The question here is at which strain along [001] under uniaxial stress the minimum direct gap of ZnGeP2 (I-42d) reaches 1.67 eV, within 0.01 eV. We answer it with r2SCAN+D3(BJ) calculations in GPAW 26.7.0. We relaxed the structures with PBEsol first and then ran the calculations on them. Only a fixed set of settings is available for runs, namely 0, +0.5, +1 and +1.5 %.

Our first run is at +1.5 %, with a result of 1.75 eV. The first run already used the setting at one end of the range, and the result came out too high. That leaves only the settings on one side, so the next run uses +0.5 %, which gives 1.67 eV. This falls inside the tolerance, so the search is finished.